# Search over biaxial strain in the (0001) plane for a chosen volume per atom of CoNi2Si6 (P-3m1)

Target: a volume per atom of 12.552 Å³ for CoNi2Si6 (P-3m1), within 0.040 Å³. Calculations with PBE in CP2K 2026.2 search over biaxial strain in the (0001) plane. Only the settings -4.5, -3, -1.5 and 0 % are available for runs.

At 0 %, the result is 13.102 Å³.
The value so far is too high. Since stretching a crystal usually gives it more volume, the next run uses −1.5 %, which gives 12.849 Å³.
The last two runs, joined by a straight line, point to about −3.3 %. −3 % is the closest available and gives 12.573 Å³.
This is within tolerance of the target, 12.552 Å³, and the search ends after three runs.